Which thickness of a film with (11-20) faces puts the band gap of InN (wurtzite) at 1.129 eV, allowing 0.008 eV either way? Runs with HSE06 in VASP 6.6.1 provide the answer. The crystal structures were relaxed beforehand with PBEsol. The calculations could be run only at 5.3, 7.1, 8.8 and 10.6 Å.

The search begins at 5.3 Å, which gives 1.293 eV. The first run sat at one end of the range of settings, and its result came out too high. That leaves settings on one side only. The next run, at 7.1 Å, gives 1.292 eV. The step helped, but it fell short. We go further, to 8.8 Å. There the value is 1.197 eV. The last step went the right way, but not far enough. The next run goes further, to 10.6 Å, and gives 1.125 eV. This result is close enough to the target of 1.129 eV. The search is over after four runs.

Here are all the runs, in the order they were carried out.

```json
[
  {"thickness (Å)": 5.3, "band gap (eV)": 1.293},
  {"thickness (Å)": 7.1, "band gap (eV)": 1.292},
  {"thickness (Å)": 8.8, "band gap (eV)": 1.197},
  {"thickness (Å)": 10.6, "band gap (eV)": 1.125}
]
```